## On the thickness of a film with (11-20) faces at which BeO (wurtzite) attains a prescribed minimum direct gap

At what thickness of a film with (11-20) faces does the minimum direct gap of BeO (wurtzite) come to 6.716 eV, within a tolerance of 0.040 eV? This is settled by calculations at the PBEsol+D3 level in GPAW. Structural relaxation had been carried out in advance with PBEsol. Calculations are, however, available only at 4, 5.4, 6.7 and 8.1 Å, so the answer must be drawn from these settings alone.

The calculation at 4 Å returns 5.950 eV. 6.7 Å is taken next, because the first run, made at the outermost setting, returned a value that was too low and so left only one direction open. The value at 6.7 Å is 6.487 eV.

The last step went in the right direction but not far enough, so the next run is at 8.1 Å, further on. It gives 6.702 eV. The result lies within the tolerance, so no further runs are needed.